**Which of the crystals of two elements has the wanted minimum direct gap**

Among 9 crystals of two elements, which one reaches a minimum direct gap of 11.718 eV, to within 0.400 eV? Candidates are calculated one by one with evGW0@PBEsol in VASP. The structures used here come from earlier relaxations with HSE06+D3.

Here is the mean atomic mass of each candidate, known beforehand.

```json
[
  {"candidate": "CO2", "structure": "rutile", "mean atomic mass (u)": 15},
  {"candidate": "InSe", "structure": "P6_3/mmc", "mean atomic mass (u)": 97},
  {"candidate": "CO2", "structure": "Pa-3", "mean atomic mass (u)": 15},
  {"candidate": "InBr3", "structure": "C2/m", "mean atomic mass (u)": 89},
  {"candidate": "N2O", "structure": "Pnma", "mean atomic mass (u)": 15},
  {"candidate": "SbS2", "structure": "C2/m", "mean atomic mass (u)": 62},
  {"candidate": "HfS2", "structure": "CdI2 type", "mean atomic mass (u)": 81},
  {"candidate": "HgF", "structure": "I4/mmm", "mean atomic mass (u)": 110},
  {"candidate": "MgCl2", "structure": "R-3m", "mean atomic mass (u)": 32}
]
```

For crystals of two elements, earlier results suggest that a higher mean atomic mass mostly goes with a smaller minimum direct gap, and the choice of candidates follows this.

Starting with InSe, the minimum direct gap is 1.274 eV.

That is too low, so the next candidate should have a lower mean atomic mass: CO2 (rutile), with 15 u. It gives 11.465 eV.

This is the crystal that was looked for, so the search ends here.